Tuning the static permittivity of BiVO4 (I4_1/amd) by changing the strain along [110] under uniaxial stress

Suppose we need the static permittivity of BiVO4 (I4_1/amd) to be 46.61, to within 0.20. At which strain along [110] under uniaxial stress does that happen? Calculations with PBE in VASP can tell us. You cannot pick any value you like here. Runs are possible at -2.4, -1.2, 0 and +1.2 %, and at no other settings.

To begin, a run at 0 % yields 49.05. That is too high. With only one run, we do not yet know which way to go, so a second run is made at -1.2 %. It gives 47.80. From the last two runs, a linear estimate puts the target at roughly -2.3 %. We take -2.4 %, the nearest available setting, and obtain 46.71. That is within the tolerance of the target, so the search is finished.